Exercise: search 13 crystals that contain antimony for a mean nearest-neighbour distance of 2.798 Å. The tolerance is 0.020 Å. We calculate one candidate at a time with PET-OMAD-S+D3(BJ) in UPET. The following table lists the mean atomic mass of each candidate, which is known beforehand.

| candidate | mean atomic mass (u) |
|---|---|
| Sb2TeSeS (R3m) | 96.4 |
| Ca3SbN (Pm-3m) | 51.2 |
| Bi2Sb2Te2Se3S (Pm) | 118.6 |
| Ga2BSbAs2 (P3m1) | 70.3 |
| AlIn4Sb3P2 (R3m) | 91.3 |
| AlB3Sb4 (P-43m) | 68.3 |
| InSb (zinc blende) | 118.3 |
| CaMg2Sb2 (P-3m1) | 66.4 |
| Al4Sb3As (Pmm2) | 68.5 |
| In5SbAs4 (R3m) | 99.6 |
| BiSbTe2Se (P2_1/m) | 133.0 |
| Ga5SbAs2P2 (I-4m2) | 68.2 |
| AlGa3In2Sb2As4 (C2) | 84.1 |

Among crystals that contain antimony, a higher mean atomic mass mostly goes with a larger mean nearest-neighbour distance. This is known from earlier results. It helps us choose the next candidate.

1. The first candidate is Ga2BSbAs2. Its mean nearest-neighbour distance comes out as 2.271 Å.
2. Too low. Next comes Bi2Sb2Te2Se3S, with a higher mean atomic mass of 118.6 u. It yields 2.822 Å.
3. We draw a straight line through the last two results. It reaches the target near a mean atomic mass of 116.5 u. The closest candidate left is InSb (118.3 u), which gives 2.787 Å.

The value matches the target within the tolerance. This crystal is the one sought, found after three runs.